Goal: a density of states near the Fermi level of 0.550 states/eV per atom, within 0.020 states/eV per atom, among 12 crystals of space group Pm that contain tin. Candidates are calculated singly with rev-vdW-DF2 in VASP. Earlier calculations give the volume per atom of each candidate:

```
candidate      volume per atom (Å³)
TaSnSe2S2                     23.94
ReSnTe2Se2                    25.54
CdSnTeSe                      27.96
VSnSe2S2                      21.94
Nb3Co3Si2GeSn                 15.57
Zn3SnTe2Se2                   24.07
Nb3Ru3Si2GeSn                 17.20
TiSnSe3S                      23.51
CdSnSeS                       24.22
CuSnO2                        13.86
Sn2TeSe2S                     26.92
HfSnTe2Se2                    29.14
```

The choice of candidate rests on a trend from earlier results for crystals of space group Pm that contain tin. Those with a larger volume per atom mostly show a lower density of states near the Fermi level.

For the first candidate, Sn2TeSe2S, the result is 0.163 states/eV per atom.

Too low, so we move to a smaller volume per atom. For Nb3Ru3Si2GeSn, with 17.20 Å³, the result is 0.560 states/eV per atom.

This crystal is the one sought, and the search ends.